At which strain along [001] under uniaxial stress does the uniaxial stress of TiSiGe (F222) reach 9.088 GPa, within 1.000 GPa? I answer this with PBE calculations in VASP. The available settings are -3, -1.5, +1.5 and +3 %, and I have no runs between them.

My first run is at −1.5 % and yields −5.187 GPa.

The last result was too low. Since more stretching needs more tensile stress, the target lies toward +3 %, and that run gave 8.942 GPa. This falls within the tolerance, so I ended the search.